# Finding the biaxial strain in its plane that sets the minimum direct gap of WMo2S6 (single layer)

Which biaxial strain in its plane brings the minimum direct gap of WMo2S6 (single layer) to 1.57 eV within 0.01 eV? Runs with PBEsol in VASP 6.6.1 answer this. The search is limited to 0, +0.8, +1.6 and +2.4 %. Runs at other settings are not possible.

Starting at 0 % yields 1.83 eV. After a first run at the end of the range that came out too high, only one direction is left. +1.6 % gives 1.65 eV. A straight line through the last two runs reaches the target near +2.31 %. The closest available setting is +2.4 %, which gives 1.56 eV. This is within the tolerance, so the search ends.